We want to find the biaxial strain in the (001) plane at which the birefringence of Mg2ZnCdS4 (I-42m) reaches -0.058, within 0.002. To answer this, we run calculations with PBE in VASP. We can only run the calculations at -2.4, -1.2, 0, +1.2 and +2.4 %.

We begin with a run at 0 %, which gives -0.036.

This is too high, and one run does not show which way to move, so we make a second run at +2.4 %. It gives -0.059. The result falls within the tolerance, so no further run is needed.